### Which strain along [100] under uniaxial stress gives Al2GaIn3Sb6 (Cm) the density we want?

In this exercise, we look for the strain along [100] under uniaxial stress at which Al2GaIn3Sb6 (Cm) has a density of 5.18 g/cm³, to within 0.01 g/cm³. The calculations use SevenNet-l3i5+D3(BJ) in SevenNet. The available runs cover -2.4, -1.2, 0, +1.2 and +2.4 %, and no other settings.

Our first run is at 0 %. The result is 5.22 g/cm³. The current value is too high. We know that stretching a crystal usually lowers its density. That points to +2.4 % as the next setting, and it gives 5.18 g/cm³. This lies within the tolerance of the target, so no further runs are needed.